For SrHfO3 (Pnma), the question is which biaxial strain in the (001) plane yields a band gap of 3.86 eV, within 0.02 eV. The answer is sought through PBEsol calculations performed with Quantum ESPRESSO. Only the settings 0, +1.2, +2.4 and +3.6 % are accessible to the calculations.

At 0 %, the initial calculation yields 4.30 eV. An extreme setting was used for the first run, and the resulting value exceeded the target. The remaining settings all lie on one side of it. Of these, +2.4 % came next and gave 4.03 eV. From the last two runs, a linear estimate puts the target at approximately +3.9 %. The nearest setting that can be used is +3.6 %, which gives 3.87 eV. This lies within the tolerance, and the search ends here.